The aim here is to find the biaxial strain in the (001) plane at which the minimum direct gap of YSc2In2N5 (Immm) reaches 1.046 eV, within 0.004 eV. Calculations with PBE in the unnamed plane-wave code provide the answer. Because runs can only be performed at -0.8, 0, +0.8 and +1.6 %, the question comes down to choosing among these settings.

The search begins at 0 %, where the result is 1.033 eV.
This result is below the target, and one run alone cannot show which way the setting should move, so the next run is made at +0.8 %, giving 1.015 eV.
A linear estimate from the last two runs points to roughly -0.58 %, so the next run uses the nearest available setting, -0.8 %, and yields 1.043 eV.
That is within the tolerance, so the search ends there, after three runs.